The maximum atomic spin moment of films that contain cobalt: a screening

Calculations with LDA in GPAW 26.7.0, one candidate at a time, should find which of 14 films that contain cobalt has a maximum atomic spin moment of 1.338 μB within 0.090 μB. The crystal structures come from an earlier relaxation with PBEsol. Earlier calculations provide the following values of the density of states near the Fermi level for the candidates.

```
candidate      crystal structure                     film  DOS within 0.2 eV of the Fermi level (states/eV per atom)
Fe3Co(010)                  Cmmm                    5.9 Å                                                       1.04
Co3Cu(001)                     –   8 Å, Cu at the surface                                                       1.15
TiCoCu(001)                    –   9 Å, Co at the surface                                                       1.02
Co2PBr(11-20)              P-6m2                    4.8 Å                                                       0.80
Al5Co4Pt(110)             P4/mmm                    7.9 Å                                                       0.79
Co2PdPt(001)                   –   9 Å, Pt at the surface                                                       1.29
CoCu(10-10)                P-3m1                    4.3 Å                                                       0.87
Co4SiGe(010)              P2_1/m                    3.7 Å                                                       1.31
FeCoMoB4(001)                  –  12 Å, Fe at the surface                                                       0.42
FeCoPt(0001)                   –  12 Å, Pt at the surface                                                       1.04
InCo2Au(100)                   –   7 Å, Co at the surface                                                       1.69
AlCoCuW(110)                P4mm                    7.9 Å                                                       0.86
SrCo2As2(101)             I4/mmm                    7.4 Å                                                       0.57
CoPd(100)                      –   8 Å, Pd at the surface                                                       1.14
```

Earlier results for films that contain cobalt show that those with a higher density of states near the Fermi level mostly have a larger maximum atomic spin moment, and this guides the choice of the next candidate.

A first calculation for TiCoCu(001) yields 0.414 μB. This is too low, so the next candidate has a higher density of states near the Fermi level: Co4SiGe(010), with 1.31 states/eV per atom. It gives 1.277 μB. With this result, the search has found the crystal it needs.